I searched 10 sulfur-doped crystals for a change in volume per atom of 4.12 %, with a tolerance of 0.20 %, calculating one candidate at a time with PBE in the unnamed plane-wave code.

Earlier calculations give the distance to the site's neighbours of each candidate, listed in the table below.

<table>
<tr><th>candidate</th><th>crystal structure</th><th>defect</th><th>mean distance to neighbours (Å)</th></tr>
<tr><td>LaClO</td><td>P4/nmm</td><td>S-doped, cell of 48 atoms</td><td>3.490</td></tr>
<tr><td>In4As2PN</td><td>Cm</td><td>S-doped, cell of 32 atoms</td><td>2.723</td></tr>
<tr><td>Zr6CN3</td><td>R3</td><td>S-doped, cell of 30 atoms</td><td>2.476</td></tr>
<tr><td>SrHBr</td><td>P4/nmm</td><td>S-doped, cell of 48 atoms</td><td>3.084</td></tr>
<tr><td>YSc2InN4</td><td>I-4m2</td><td>S-doped, cell of 32 atoms</td><td>2.516</td></tr>
<tr><td>Ga4In3As2P5</td><td>Cm</td><td>S-doped, cell of 28 atoms</td><td>2.548</td></tr>
<tr><td>Cs2BrCl</td><td>R-3m</td><td>S-doped, cell of 28 atoms</td><td>3.633</td></tr>
<tr><td>AgHF2</td><td>R-3m</td><td>S-doped, cell of 32 atoms</td><td>1.746</td></tr>
<tr><td>Sn3N4</td><td>P31c</td><td>S-doped, cell of 28 atoms</td><td>2.494</td></tr>
<tr><td>GaInSbAs</td><td>R3m</td><td>S-doped, cell of 28 atoms</td><td>2.626</td></tr>
</table>

Earlier results for sulfur-doped crystals suggest that the change in volume per atom is mostly smaller when the distance to the site's neighbours is larger. That guided my choice.

For S-doped Sn3N4, my first candidate, the change in volume per atom is 4.67 %.

Since the value is too high, the next choice is S-doped GaInSbAs, whose distance to the site's neighbours is larger at 2.626 Å. The result is -1.68 %.

Fitting a straight line to the last two results, the target should be at a distance to the site's neighbours of roughly 2.505 Å. The closest remaining candidate is S-doped YSc2InN4 (2.516 Å), which gives 3.52 %.

Going through my results again, the search rule says the crystal I want should have a distance to the site's neighbours somewhere from 2.494 Å to 2.516 Å. I checked the candidates I haven't run yet, and none of them lands there. The closest value I have is 4.67 %, for S-doped Sn3N4, so I'll leave the search at that.